### Search over biaxial strain in the (0001) plane for a chosen minimum direct gap of MoSeS (P-6m2)

For MoSeS (P-6m2), the biaxial strain in the (0001) plane giving a minimum direct gap of 0.993 eV, to within 0.020 eV, was sought through a series of calculations with PBE+D3(BJ) in GPAW. At no setting other than -2.25, -1.5, -0.75 and 0 % was a run possible.

The search began at 0 %, where the calculation gave 0.860 eV. At the outermost setting, the first run had returned a value below the target. The search continued on the one remaining side with −1.5 %, which gave 1.051 eV. The straight line through the two most recent results crossed the target near −1.04 %. At −0.75 %, the nearest available setting, the result was 0.952 eV. −1.5 % and −0.75 % were neighbouring settings, and the target of 0.993 eV lay between their results, but neither result was within the tolerance. The closer one came from −0.75 %, with 0.952 eV. A straight line between the two results reached 0.993 eV at about −1.06 %.

All runs were recorded in the table below, in the order in which they were carried out.

| strain (%) | minimum direct gap (eV) |
|---|---|
| 0 | 0.860 |
| −1.5 | 1.051 |
| −0.75 | 0.952 |